**The thickness of a film with (110) faces at which ZnS (zinc blende) reaches a target band gap**

For ZnS (zinc blende), we search for the thickness of a film with (110) faces that brings the band gap to 2.31 eV. A result within 0.03 eV counts as a match. The method is PBEsol, and the program is VASP. Only the following settings are possible for the runs: 3.8, 7.6, 11.4 and 15.2 Å.

At 7.6 Å, the first run gives 2.48 eV.
That is too high. To find out which way to go, we make a second run at 15.2 Å. The result is 2.29 eV.
This result is within the tolerance. The search took two runs in total.